For Al (fcc), the pressure is to be found at which the volume per atom equals 16.2 Å³ within 0.1 Å³. Runs are made with PBE in VASP. Only the settings 0, 2.5, 5 and 10 GPa can be used for runs.

The first run, at 2.5 GPa, gives 16.0 Å³.

So far the value is too low. It is known that pressure lowers the volume per atom, and the search is therefore moved to 0 GPa, where 16.5 Å³ results.

The results for 0 GPa and 2.5 GPa, two adjacent settings, bracket the target of 16.2 Å³, yet neither lies within the tolerance, so no setting can be given. Of the two, 2.5 GPa comes closest, with 16.0 Å³. The target is reached at about 1.5 GPa when a straight line is drawn between the two results.